For C (diamond), what pressure gives a density of 3.64 g/cm³ within 0.01 g/cm³? Calculations with r2SCAN, done in VASP, will tell us. The available settings are 0, 5, 10, 15 and 20 GPa. Any answer therefore has to be one of these values.

We begin at 0 GPa and obtain 3.53 g/cm³.

The result so far is too low. Since pressure raises the density, the next setting should lie on the side that corrects this, so we ran 5 GPa, which gave 3.57 g/cm³.

A linear estimate from the last two runs puts the target at roughly 13.8 GPa. The nearest setting available is 15 GPa, and the run there yields 3.64 g/cm³.

This result meets the target within the tolerance, so we stopped the search at this point.

To see the runs side by side, the table below gives each of them in the order it was carried out.

```
pressure (GPa)  density (g/cm³)
0                          3.53
5                          3.57
15                         3.64
```